This page records a search among 9 crystals that contain yttrium for a density of 11.262 g/cm³ (tolerance 0.200 g/cm³). Each candidate was calculated individually with r2SCAN as implemented in the unnamed code.

The following table gives the previously known mean atomic mass for every candidate.

```
candidate   structure  mean atomic mass (u)
YInPt2Bi       P4/nmm                160.57
YGaAu        P6_3/mmc                118.53
YAlSi2O7           C2                 25.82
Y3NbO7           Pnma                 42.87
Y3Ga2InN6        P3m1                 50.42
YMg2TaO6       P4/mmm                 41.45
YGaN2          P4/mmm                 46.66
YScGe          I4/mmm                 68.83
GdLu4Y3O12         Pm                 65.79
```

The selection is guided by earlier results for crystals that contain yttrium: in these, a higher mean atomic mass mostly goes with a higher density.

The search begins with GdLu4Y3O12, which gives 8.071 g/cm³.

As the result falls short of the target, the search moves to a higher mean atomic mass. The next candidate, YGaAu (118.53 u), yields 9.473 g/cm³.

The value lies below the target. YInPt2Bi, whose mean atomic mass is higher at 160.57 u, is therefore calculated next and gives 11.376 g/cm³.

This crystal meets the target within the tolerance and is the one sought.